# A search of crystals that contain caesium for a prescribed minimum direct gap

One of 10 crystals that contain caesium is to be identified whose minimum direct gap comes to 2.54 eV, within 0.20 eV. The candidates are calculated in turn with PBEsol in SIESTA.

For all candidates the mean atomic mass is available in advance. It is listed below.

\begin{tabular}{lrr}
\hline
candidate & structure & mean atomic mass (u) \\
\hline
CsNaS & P4/nmm & 62.65 \\
CsRbSn2Cl6 & P4/mmm & 66.85 \\
CsKBr2 & P-3m1 & 82.95 \\
Cs2NaYBr6 & Fm-3m & 85.71 \\
CsCd4As3 & P4/mmm & 100.91 \\
Cs2PtC2 & P-3m1 & 96.98 \\
CsClO4 & F-43m & 38.73 \\
CsKAgBiBr6 & F-43m & 96.83 \\
Cs4SnS4 & P-43m & 86.51 \\
Cs2AgSbBr6 & Fm-3m & 97.49 \\
\hline
\end{tabular}

Within crystals that contain caesium, those with a higher mean atomic mass have in earlier results mostly shown a smaller minimum direct gap. The next candidate is chosen with this in mind.

1. Starting with CsRbSn2Cl6, one obtains 0.53 eV.
2. Too low a result calls for a lower mean atomic mass. The candidate CsClO4, at 38.73 u, gives 5.33 eV.
3. Since the value is too high, the search moves to a higher mean atomic mass and takes CsNaS (62.65 u), which yields 2.67 eV.

This crystal is therefore the one sought, and the search ends.